I tried to determine the share of Pd replaced by Rh at which Pd8Mo (I4/mmm) reaches a volume per atom of 14.77 Å³, allowing a deviation of 0.04 Å³. All runs were done with r2SCAN in the unnamed plane-wave code. My calculations are limited to the settings 0, 12.5, 62.5, 87.5 and 100 %.

For a starting point I chose 87.5 %. This gave 14.00 Å³.
Since the result was too low and a single run did not show the direction, I ran a second calculation at 62.5 %, which gave 14.21 Å³.
That step was in the right direction, though not large enough, so I kept going to 12.5 %. There I got 14.76 Å³.
Because this result is within the tolerance of the target, I did not need any further runs.